Using HSE06@PBE in GPAW, we look for the pressure at which NaI (rock salt) reaches a minimum direct gap of 4.734 eV, allowing a deviation of 0.010 eV. The geometries entering these calculations come from an earlier relaxation with r2SCAN. It is worth keeping in mind that the runs are limited to a fixed set of settings, namely 0, 0.5, 1 and 1.5 GPa.

We start at 0 GPa and obtain 4.575 eV. Since the first run, made at the end of the range, gave a value that was too low, every setting that could raise it lies on the same side. We take 0.5 GPa next and find 4.658 eV. A linear estimate based on the last two runs places the target at roughly 0.96 GPa. At 1 GPa, the closest setting we can use, the result is 4.734 eV. With this value inside the tolerance, the search is complete after three runs.